The question is which of 12 crystals that contain strontium has a minimum direct gap of 0.535 eV, within 0.100 eV. The minimum direct gap is calculated for one candidate at a time with r2SCAN in the unnamed plane-wave code.

Earlier calculations already give the volume per atom for every candidate, as listed here:

\begin{tabular}{lrr}
\hline
candidate & structure & volume per atom (Å³) \\
\hline
Sr3CaO4 & Pm-3m & 16.4 \\
Sr2MgB2O6 & C2/m & 11.3 \\
Ba3SrH6Se12N2 & P-6 & 24.0 \\
Sr2ZrSnO6 & P4/mbm & 13.6 \\
Sr2ZrPbO6 & Amm2 & 14.8 \\
SrTiO3 & P6\_3/mmc & 12.3 \\
SrCeO3 & P3m1 & 15.3 \\
SrZrO3 & P4mm & 14.3 \\
BaSr2MgSn2O8 & P-3m1 & 15.3 \\
SrLi2SnS4 & I-42m & 22.4 \\
SrHfSnPbO6 & Pmmm & 13.7 \\
Sr3SiO & Pnma & 25.7 \\
\hline
\end{tabular}

For crystals that contain strontium, earlier results show that the minimum direct gap is mostly smaller where the volume per atom is larger, so the search follows that trend.

The search begins with BaSr2MgSn2O8, for which the minimum direct gap is 2.940 eV. Being too high, this calls for a candidate with a volume per atom that is larger. SrLi2SnS4, at 22.4 Å³, gives 2.980 eV. The result for SrLi2SnS4 moved away from the target, against the rule of thumb, so the volume per atom is evidently not all that matters. The search continues regardless. As the result lies above the target, the search continues with Sr3SiO, where the volume per atom is larger at 25.7 Å³, and obtains 0.575 eV. This crystal fits the requirement, so no further candidates need to be checked.